Searching among crystals with the Heusler structure for a given Fermi velocity

The problem is to find which of 10 crystals with the Heusler structure has a Fermi velocity of 8.10 ×10⁵ m/s, within 0.20 ×10⁵ m/s. The Fermi velocity is calculated with PBEsol in GPAW, for one candidate at a time. The table below lists the mean nearest-neighbour distance of the candidates, as obtained in earlier calculations.

```
candidate  mean nearest-neighbour distance (Å)
LiPd2Sb                                  2.720
AlGaNi2                                  2.488
Al2RhIr                                  2.588
Co2CuSn                                  2.536
GaFe2Co                                  2.465
LiMg2Pt                                  2.760
LiTaRu2                                  2.620
AuPd2Ge                                  2.720
NbMn2Al                                  2.571
Ta2VOs                                   2.717
```

The choice is guided by a tendency seen in earlier results for crystals with the Heusler structure: a larger mean nearest-neighbour distance mostly goes with a higher Fermi velocity.

For Al2RhIr, the first candidate, the Fermi velocity is found to be 4.43 ×10⁵ m/s.

The value lies below the target, which points to a crystal with a larger mean nearest-neighbour distance. For LiMg2Pt, with 2.760 Å, the result is 8.13 ×10⁵ m/s.

This crystal is therefore the one sought, and the search ends here.